For AlInSbAs (Pmm2), the strain along [001] under uniaxial stress giving a volume per atom of 28.48 Å³ (within 0.01 Å³) is determined by MACE-MPA-0+D3(BJ) calculations in MACE. The available settings are limited to 0, +1.2, +2.4 and +3.6 %.

We start at 0 % and obtain 28.41 Å³.

The result so far is too low. The search continues on the side indicated by the fact that stretching a crystal usually gives it more volume, with +1.2 % giving 28.48 Å³. With the target of 28.48 Å³ met within tolerance, no further run is needed. The search took two runs.